**Share of Sn replaced by Ge as a handle on the band gap of ScAuSn (half-Heusler)**

For ScAuSn (half-Heusler), we want the share of Sn replaced by Ge that gives a band gap of 0.25 eV within 0.01 eV. Calculations with PBEsol in SIESTA 5.4.2 settle this. The structures used here come from an earlier relaxation with r2SCAN. Only the settings 25, 50, 75 and 100 % are available for runs.

We start at 50 % and obtain 0.20 eV. Too low so far, and with one point the direction is unknown. The run at 25 % gives 0.17 eV. A straight line through the last two runs reaches the target at about 92 %. The nearest available setting is 100 %, which gives 0.30 eV. From the last two runs, a linear estimate places the target at about 71 %. At 75 %, the nearest available setting, we obtain 0.25 eV. That is within the tolerance, which ends the search after four runs.